Out of 13 crystals of space group R32 that contain oxygen, which one has a density of 5.0 g/cm³, to within 0.2 g/cm³? I calculated the candidates one by one with PET-OMAD-S in UPET. As a guide, the mean atomic mass of all candidates is listed here.

| candidate | mean atomic mass (u) |
|---|---|
| SnO2 | 50.2 |
| ScGaO3 | 32.5 |
| BaAl2PbO6 | 49.4 |
| Sc2ZrPbO6 | 48.4 |
| CO2 | 14.7 |
| LaAl2BO6 | 30.0 |
| LaLuAl2O6 | 46.4 |
| SiO2 | 20.0 |
| LaYAl2O6 | 37.8 |
| SrZrAl2O6 | 32.9 |
| GeO2 | 34.9 |
| CsBe2BO3F2 | 27.5 |
| ScAlO3 | 24.0 |

For crystals of space group R32 that contain oxygen, earlier results show that those with a higher mean atomic mass mostly have a higher density. That helps decide which candidate to try next.

Starting with Sc2ZrPbO6, the calculated density is 6.4 g/cm³.

This is too high. Going to a lower mean atomic mass leads to LaYAl2O6, at 37.8 u, which gives 5.9 g/cm³.

Fitting a straight line to the last two results suggests a mean atomic mass of about 18.7 u. Among the remaining candidates, SiO2 (20.0 u) is nearest, and it gives 2.1 g/cm³.

From a straight line through the two most recent results, the target should sit at a mean atomic mass of about 33.6 u. The best match left is SrZrAl2O6 at 32.9 u, giving 5.4 g/cm³.

The linear estimate from the last two results is a mean atomic mass of roughly 31.3 u. ScGaO3, with 32.5 u, is the closest of those left, and its result is 5.1 g/cm³.

That is within tolerance, so this crystal is the answer to the search.